This search finds the biaxial strain in the (0001) plane for which the mean nearest-neighbour distance of Si3N4 (P6_3/m) equals 1.7297 Å within 0.0020 Å. Calculations: PBE+D3, CP2K 2026.2. The search is limited to -1.6, -0.8, 0, +0.8 and +1.6 %. Runs at other settings are not possible.

Starting at 0 % yields 1.7408 Å. The value so far is too high. Since stretching a crystal usually moves its atoms apart, the next setting is -1.6 %. It gives 1.7215 Å. A straight line through the last two points gives about -0.92 %. The nearest available setting is -0.8 %. It yields 1.7309 Å. The result meets the tolerance. We stop here.

All runs described above are listed here in order.

| strain (%) | mean nearest-neighbour distance (Å) |
|---|---|
| 0 | 1.7408 |
| -1.6 | 1.7215 |
| -0.8 | 1.7309 |